Among 9 crystals that contain gold, which has a product of resistivity and mean free path of 13.325 ×10⁻¹⁶ Ω m², within 0.200 ×10⁻¹⁶ Ω m²? To find out, we calculated the product of resistivity and mean free path of one candidate at a time with r2SCAN in the unnamed plane-wave code. Earlier calculations give the volume per atom of every candidate. These values are collected in the table below.

```
candidate    structure  volume per atom (Å³)
In2AuSn          P-6m2                  24.7
Au3Pd           I4/mmm                  16.8
Al2CoAu        Heusler                  13.6
In2Au2SnSb       P-4m2                  24.9
InAg2Au          P-6m2                  18.9
In2Au2Sn         P-3m1                  23.8
AuPd2SnSb         P3m1                  19.8
AuPd3       Cu3Au type                  15.5
LaAu2Ge2        I4/mmm                  20.9
```

For crystals that contain gold, earlier results indicate that the product of resistivity and mean free path is mostly larger where the volume per atom is larger. The choice of candidates follows this trend.

We started with LaAu2Ge2, which gives 17.475 ×10⁻¹⁶ Ω m². Too high a value calls for a smaller volume per atom. The next candidate is AuPd3, at 15.5 Å³, and it gives 7.027 ×10⁻¹⁶ Ω m². A linear estimate from the last two results places the target near a volume per atom of 18.8 Å³. The closest remaining candidate is InAg2Au, at 18.9 Å³, which gives 11.470 ×10⁻¹⁶ Ω m². Fitting a straight line to the last two results gives a volume per atom of about 20.3 Å³ for the target. The next candidate is AuPd2SnSb (19.8 Å³), the nearest one remaining, which gives 13.278 ×10⁻¹⁶ Ω m². With this result, the crystal is identified after four runs.